My aim was to find the biaxial strain in the plane normal to [001] for which the volume per atom of SrBr2 (anatase) comes to 41.58 Å³ with an accuracy of 0.03 Å³. I did this with PBEsol in the unnamed plane-wave code. Runs were possible only at -3.36, -1.04, 0, +1.19 and +1.23 %, so I had to choose from these values.

I began with a run at +1.19 %, which gave 41.99 Å³. Because stretching a crystal usually gives it more volume, and my value was too high, I tried 0 % next and obtained 41.75 Å³. From a linear estimate based on the last two runs, the target should be at about -0.843 %. I ran the closest available setting, -1.04 %, and got 41.60 Å³. Because this result is within the tolerance of the target, I did not need any further runs.

The table below lists all of my runs in the order I made them.

```
strain (%)  volume per atom (Å³)
1.19                       41.99
0                          41.75
-1.04                      41.60
```